**ZrSnPb2O6 (R3m): determination of the pressure that yields a specified volume per atom**

For ZrSnPb2O6 (R3m), the pressure was sought at which the volume per atom equals 13.425 Å³ to within 0.040 Å³, using UPET with PET-OMAD-S. Calculations are available only at 0, 2.5, 5 and 7.5 GPa.

The search was started at 0 GPa, where a value of 14.110 Å³ was obtained.

Because pressure lowers the volume per atom, a result that is too high indicates on which side the next setting lies. 2.5 GPa was therefore run, giving 13.845 Å³.

From a straight line through the last two points, the target is expected at approximately 6.5 GPa, so the nearest available setting, 7.5 GPa, was used next, giving 13.398 Å³.

This lies within the tolerance, and the search was completed.